### Screening crystals of three elements for a chosen maximum zone-centre phonon frequency without LO shift

This search covers 10 crystals of three elements. The target is a maximum zone-centre phonon frequency without LO shift of 615.74 cm⁻¹, within 60.00 cm⁻¹, and each candidate gets its own PBEsol run in VASP 6.6.1. For each candidate, the mean nearest-neighbour distance is known from earlier calculations:

```
candidate          mean nearest-neighbour distance (Å)
Sr2RuH6 (Fm-3m)                                   1.93
SrNb2O6 (P4/mmm)                                  2.04
HfTaB2 (P4/mmm)                                   2.33
Na2PtH6 (Fm-3m)                                   1.85
Li2CdAg (F-43m)                                   2.80
TiNbAl2 (Heusler)                                 2.75
AgAuBr2 (R3m)                                     2.61
BaAlSn (P-6m2)                                    3.00
NaNF6 (Fm-3m)                                     1.65
Cd2PI (R3m)                                       2.59
```

For crystals of three elements, those with a larger mean nearest-neighbour distance mostly have a lower maximum zone-centre phonon frequency without LO shift. We use this to choose the next candidate.

The search begins with TiNbAl2. The result is 308.62 cm⁻¹.

Too low. Next is Cd2PI, whose mean nearest-neighbour distance is smaller, at 2.59 Å. The result is 299.91 cm⁻¹.

For Cd2PI, the value moved away from the target. The mean nearest-neighbour distance does not explain everything, so we keep searching. Since the result is too low, the next candidate has a smaller mean nearest-neighbour distance: HfTaB2, at 2.33 Å, giving 646.02 cm⁻¹.

The target is met by HfTaB2, at 646.02 cm⁻¹, after three runs.